## Screening of films that contain mercury for a target value of electron affinity

Among 8 films that contain mercury, a crystal with an electron affinity of 4.300 eV ± 0.010 eV is sought. Candidates are calculated one after another using VASP 6.6.1 at the SCAN level. Prior to these calculations, the structures had been relaxed using r2SCAN. The band gap of each candidate is known from earlier calculations and is listed below.

```
candidate          crystal structure    film  band gap (eV)
HgSe(110)                zinc blende  17.4 Å            0.2
Cd2HgTe2Se(11-20)               P3m1   9.0 Å            1.2
Cd2HgS3(11-20)                  P3m1   6.2 Å            1.7
ZnHgTeSe(11-20)                 P3m1   8.6 Å            1.3
CdHgS2(11-20)                    R3m   8.3 Å            1.4
Cd2HgTe2S(010)                  Imm2   4.5 Å            1.6
Hg3TeS2(11-20)                  P3m1   8.8 Å            0.8
Cd2HgTeS2(11-20)                P3m1   6.4 Å            1.5
```

Earlier results for films that contain mercury show that those with a larger band gap mostly have a smaller electron affinity. This is used to guide the choice of candidates.

1. A first calculation for ZnHgTeSe(11-20) gave an electron affinity of 4.367 eV.
2. To bring the value down, the search moved to a larger band gap: CdHgS2(11-20), with 1.4 eV, gave 4.642 eV.
3. Against the expected trend, CdHgS2(11-20) moved the value further from the target. Factors other than the band gap therefore play a part, and the search goes on. Since the value was above the target, Cd2HgTe2S(010) was tried next, with a larger band gap of 1.6 eV. The result was 3.777 eV.
4. Joining the last two results by a straight line, the target corresponds to a band gap of approximately 1.5 eV. The calculation for Cd2HgTeS2(11-20), the nearest remaining candidate at 1.5 eV, gave 4.295 eV.

The target of 4.300 eV is thereby met within the tolerance, and this crystal is identified as the one sought.